Which of 13 films with (010) faces that contain antimony has a surface energy of 0.45 J/m², within 0.02 J/m²? Candidates are calculated one at a time with r2SCAN in VASP 6.6.1. Known mean nearest-neighbour distances of the candidates, taken from earlier calculations:

\begin{tabular}{lrrr}
\hline
candidate & crystal structure & film & mean nearest-neighbour distance (Å) \\
\hline
Ge2BiSbTe5(010) & Cm & 12.1 Å & 2.793 \\
AlIn2Sb3(010) & Imm2 & 13.6 Å & 2.735 \\
KSb2(010) & C2/m & 6.3 Å & 3.022 \\
GeSnSb2Te5(010) & Cm & 9.3 Å & 2.854 \\
Ge2Sb2Te5(010) & Cm & 9.0 Å & 2.787 \\
Al5GaSb6(010) & Cm & 6.6 Å & 2.666 \\
In3SbP2(010) & Imm2 & 6.4 Å & 2.591 \\
Al4GaSb4As(010) & Cm & 4.3 Å & 2.530 \\
AlIn2Sb2As(010) & Imm2 & 13.2 Å & 2.636 \\
Ga4Sb3As(010) & Cm & 8.5 Å & 2.544 \\
GaIn2SbAs2(010) & Cm & 8.6 Å & 2.548 \\
AlIn2SbAs2(010) & Imm2 & 6.4 Å & 2.611 \\
Al4SbAs3(010) & Cm & 8.2 Å & 2.459 \\
\hline
\end{tabular}

For films with (010) faces that contain antimony, past results show a larger mean nearest-neighbour distance usually together with a lower surface energy. Candidates are picked accordingly.

1. The search starts with Al4SbAs3(010), whose surface energy comes out at 0.75 J/m².
2. Above target, so the next pick is AlIn2Sb3(010), whose mean nearest-neighbour distance, 2.735 Å, is larger. Result: 0.46 J/m².

Found it. This crystal meets the tolerance after two runs.